Among 13 films with (10-10) faces, I searched for one with a maximum atomic spin moment of 0.95 μB, within 0.10 μB. The calculations used PBE in VASP 6.6.1, one candidate per run. Here is the mean nearest-neighbour distance of each candidate, taken from earlier calculations.

```
candidate           crystal structure                    film  mean nearest-neighbour distance (Å)
Hf2CrN3(10-10)                  P-3m1                   8.2 Å                                 2.05
CrTe(10-10)                 NiAs type                  10.7 Å                                 2.83
CoPd(10-10)                      R-3m                   6.2 Å                                 2.49
Nb2MoN3(10-10)                      –  8 Å, Mo at the surface                                 2.15
CoAg(10-10)                      R-3m                   5.5 Å                                 2.49
CrSe(10-10)                 NiAs type                  13.1 Å                                 2.64
MnTe(10-10)                 NiAs type                  11.0 Å                                 2.81
Cr3Ge3Te4S2(10-10)                  –  11 Å, S at the surface                                 2.61
NiPd(10-10)                      R-3m                   5.4 Å                                 2.52
Ti3TeS2(10-10)                      –  8 Å, Te at the surface                                 2.46
CoRu(10-10)                     P-3m1                   6.9 Å                                 2.48
ZnCo(10-10)                 NiAs type                   4.5 Å                                 2.41
FeTe(10-10)                 NiAs type                   3.6 Å                                 2.62
```

Earlier results for films with (10-10) faces show that those with a larger mean nearest-neighbour distance mostly have a larger maximum atomic spin moment. I used that to choose among the candidates.

The search began with CrSe(10-10). That gives 3.69 μB. That is too high. So the next candidate has a smaller mean nearest-neighbour distance: Nb2MoN3(10-10), at 2.15 Å. It gives 0.85 μB. So this is the crystal that meets 0.95 μB.